A scan over the biaxial strain in the (001) plane to reach a wanted maximum zone-centre phonon frequency without LO shift for NbP (I4_1md)

We want to find the biaxial strain in the (001) plane that brings the maximum zone-centre phonon frequency without LO shift of NbP (I4_1md) to 381.27 cm⁻¹, give or take 2.00 cm⁻¹, using PET-MAD-S 1.6 in UPET 0.3.1. Runs can be done at -3, -2, -1 and 0 %, but not at any setting in between or beyond.

At 0 %, the first result is 360.29 cm⁻¹. Starting at one end of the range gave a value below what we want. From here the search can only go one way, so we try -2 %. The result is 380.15 cm⁻¹. That is close enough to the target of 381.27 cm⁻¹, so the search ends after two runs.